## Screening crystals of four elements for a target transverse speed of sound

We search 9 crystals of four elements for a transverse speed of sound of 2.175 km/s, within 0.080 km/s, with one PET-MAD-S 1.6 calculation in UPET per candidate. The mean nearest-neighbour distance of each candidate, known from earlier calculations, is listed below.

```
candidate    structure  mean nearest-neighbour distance (Å)
Zr2TaSi3C6        P3m1                                1.977
Zn2Hg2SeS3        Pmm2                                2.422
GeSnTeSe        P4/mmm                                2.996
ZrHfTiN3          Imm2                                2.205
ZnCd3Te2Se2       Cmm2                                2.606
Al2Ga2SbP3        Amm2                                2.407
Mg4Te2SeS           Cm                                2.577
Mg3Pb5SeS7         R3m                                2.838
W2MoSi3Ge3          Cm                                2.601
```

Since earlier results for crystals of four elements show that a larger mean nearest-neighbour distance mostly goes with a lower transverse speed of sound, the choice follows this trend.

For the first candidate, Mg3Pb5SeS7, the transverse speed of sound is 2.296 km/s. Being too high, the result calls for a larger mean nearest-neighbour distance. GeSnTeSe, with 2.996 Å, gives 2.168 km/s. It is thus the crystal sought, identified after two runs.